## Setting the biaxial strain in the (001) plane so that Ni3Pd2PtSi3 (Pm) has the required density

Task: determine the biaxial strain in the (001) plane for which the density of Ni3Pd2PtSi3 (Pm) equals 9.467 g/cm³ to within 0.010 g/cm³, using MACE-MPA-0 calculations in MACE. The available settings are -2, -1, 0, +1 and +2 %. Runs cannot be performed anywhere else.

We start at 0 % and obtain 9.405 g/cm³. The current result is too low. Given that stretching a crystal usually lowers its density, −1 % is the sensible next choice, and it yields 9.469 g/cm³. This falls within the tolerance, which ends the search.